**Which of the crystals that contain sulfur had the wanted Young's modulus**

Among 12 crystals that contain sulfur, one was sought with a Young's modulus of 53 GPa, within 3 GPa. The SevenNet-l3i5 calculations, run in SevenNet, took one candidate at a time.

Below are the candidates together with their formation energy, as found in earlier calculations.

```
candidate  structure  formation energy (eV/atom)
Hg2SeS        P6_3mc                      -0.168
Hg7SeS6          R3m                      -0.146
ScVSi2S2        P4mm                      -0.847
Hg4TeSeS2         Cm                      -0.137
Mg3CuS4        P-6m2                      -1.006
GaCuHg2S4       Aem2                      -0.349
Ni3SnPbS2       R-3m                      -0.381
Pb2SeS          R-3m                      -0.552
InTlSeS          R3m                      -0.521
GaCuSO          P3m1                      -0.699
Ti2SO3          Amm2                      -2.462
MnBeSeS         Pmm2                      -0.668
```

This rule held for crystals that contain sulfur in earlier results: those with a higher formation energy mostly had a lower Young's modulus. It shaped the order of the search. The search began with Hg7SeS6, which gave 37 GPa. Since the value was below the target, Ni3SnPbS2 was tried next, with a lower formation energy of -0.381 eV/atom. The result was 54 GPa. This was the crystal in question, since its value lay within the tolerance of the target.